# Finding the biaxial strain in the (0001) plane that gives ScZnAlO4 (R3m) the wanted density

The target is a density of 4.509 g/cm³ for ScZnAlO4 (R3m), within 0.010 g/cm³. I varied the biaxial strain in the (0001) plane and calculated each setting with PBEsol in the unnamed code. The settings available to me are -3.6, -2.4, -1.2 and 0 %, and nothing in between.

The first run, at -2.4 %, gives 4.572 g/cm³. The current value is too high. The relevant fact here is that stretching a crystal usually lowers its density. Following it, the next setting is 0 %. That run gives 4.444 g/cm³.

From the last two runs, a linear estimate gives about -1.2 %. The closest available choice is -1.2 %. The result there is 4.506 g/cm³. That result meets the target within the tolerance. No further runs are needed.